### Which share of Hg replaced by Zn gives HgSe (zinc blende) the wanted lattice parameter a

The goal is to find the share of Hg replaced by Zn at which the lattice parameter a of HgSe (zinc blende) comes to 5.5595 Å, give or take 0.0300 Å. The tool for this is LDA, run in VASP 6.6.1. The calculations could be run only at 0, 25, 50, 75 and 100 %.

The first run, at 75 %, gives 5.7022 Å. That is too high. A single run does not show which way to go, so a second run follows at 100 %. It gives 5.5782 Å. This meets the target closely enough, and the search ends.